Problem: at which share of Cl replaced by Br does the ionisation energy of MgCl2 (single layer) reach 8.220 eV, within 0.040 eV? Calculations with PBEsol in VASP answer this. Runs can be carried out at 0, 16.7, 66.7, 83.3 and 100 % and at no other setting.

Starting at 100 % gives 7.339 eV.
The first run, made at the end of the available range, gave too low a value. This leaves the settings on one side only. Of these, 83.3 % is next, and it yields 7.347 eV.
The value moved toward the target but did not reach it. Going further, to 66.7 %, gives 7.544 eV.
From the last two runs, a straight line puts the target near 10 %. Taking the closest setting, 16.7 %, gives 7.868 eV.
The last step went the right way but not far enough, so the next run is at 0 %, further on. It gives 8.210 eV.
The result lies within the tolerance, and the search stops here, after five runs.